### Which of the films with (11-20) faces that contain palladium reaches the wanted surface energy

This workflow searches 12 films with (11-20) faces that contain palladium for one whose surface energy equals 1.938 J/m² to within 0.040 J/m², calculating candidates one after another with EAM in LAMMPS.

As a starting point, the workflow draws on earlier calculations of the mean nearest-neighbour distance, listed here for every candidate.

| candidate | crystal structure | film | mean nearest-neighbour distance (Å) |
|---|---|---|---|
| FePd(11-20) | R-3m | 8.1 Å | 2.5812 |
| Ag3Pd(11-20) | P-6m2 | 4.2 Å | 2.7319 |
| Ni2Pd(11-20) | P-3m1 | 5.2 Å | 2.4870 |
| NiPd(11-20) | R-3m | 6.7 Å | 2.5432 |
| PdPt(11-20) | R-3m | 8.4 Å | 2.6458 |
| Ni4PdPt2(11-20) | R3m | 4.0 Å | 2.5050 |
| CoNiPd(11-20) | P3m1 | 5.3 Å | 2.4871 |
| Co2NiPd(11-20) | R-3m | 6.4 Å | 2.4763 |
| CoPd(11-20) | R-3m | 8.0 Å | 2.5497 |
| Ag2Pd7(11-20) | P-31m | 9.6 Å | 2.6831 |
| AgAu2Pd(11-20) | P-6m2 | 5.8 Å | 2.6978 |
| AuPd(11-20) | R-3m | 7.1 Å | 2.7008 |

The choice is guided by earlier results for films with (11-20) faces that contain palladium, where the surface energy is mostly lower when the mean nearest-neighbour distance is larger.

The first calculation, for Ag2Pd7(11-20), yields 1.568 J/m².

This is too low, so the next candidate should have a smaller mean nearest-neighbour distance. The choice is FePd(11-20), whose mean nearest-neighbour distance is 2.5812 Å, and it gives 1.815 J/m².

A straight line through the last two results puts the target at a mean nearest-neighbour distance of about 2.5305 Å. Of the remaining candidates, NiPd(11-20) comes closest with 2.5432 Å, and it gives 1.768 J/m².

Against the rule of thumb, the result for NiPd(11-20) lies further from the target than before, so the mean nearest-neighbour distance does not account for everything. The search proceeds. Since the result lies below the target, a crystal with a smaller mean nearest-neighbour distance is taken next: CoNiPd(11-20), at 2.4871 Å, which gives 1.881 J/m².

With the last result too low, Co2NiPd(11-20) is chosen next for its smaller mean nearest-neighbour distance of 2.4763 Å. Its calculation gives 1.927 J/m².

Since the result lies within the tolerance around the target of 1.938 J/m², this crystal is the one sought, and the search is complete.